Using PBEsol in FLEUR, we look for the pressure that brings the c-axis Drude plasma energy of In (I4/mmm) to 10.661 eV, allowing a tolerance of 0.010 eV. It should be kept in mind that the calculations were restricted to 0, 0.5, 1 and 2 GPa.

The first run, at 0 GPa, gives 10.370 eV.

Starting from an end setting, the search obtained a value below the target, so only settings on the opposite side remain under consideration. Of these, 0.5 GPa is taken next and gives 10.448 eV.

Fitting a straight line to the last two results gives an estimate of about 1.87 GPa. The nearest available choice is 2 GPa, where the calculation returns 10.656 eV.

The value falls within the tolerance, and the search stops here, having used three runs.